### Searching among crystals of space group C2/m for a wanted band gap

Using PBE in GPAW, we calculate the band gap of one candidate at a time, looking among 11 crystals of space group C2/m for one that gives 1.570 eV within 0.100 eV.

Earlier calculations give the formation energy for every candidate, as shown in the following table.

```
candidate   formation energy (eV/atom)
K5Br2Cl3                        −1.936
CuInS2                          −0.315
MnFe6                            0.033
Mg2Ti3O8                        −2.910
LiAg3Cl4                        −0.785
Ti4TaAlGa4                      −0.389
SiGe3                            0.014
Sr3CdFe2O6                      −1.855
Mg2Zn3O5                        −1.845
Ge3Sn2Te5                       −0.149
Y2Sc3AlN6                       −1.594
```

Among crystals of space group C2/m, earlier results show that the band gap is mostly smaller when the formation energy is higher. This guides our choice of candidate. To begin, we take Ge3Sn2Te5, which gives 0.186 eV. To bring the value up toward the target, we try LiAg3Cl4, with a lower formation energy of −0.785 eV/atom. The result is 1.474 eV. This is within the tolerance of the target, so this crystal is the one we were looking for.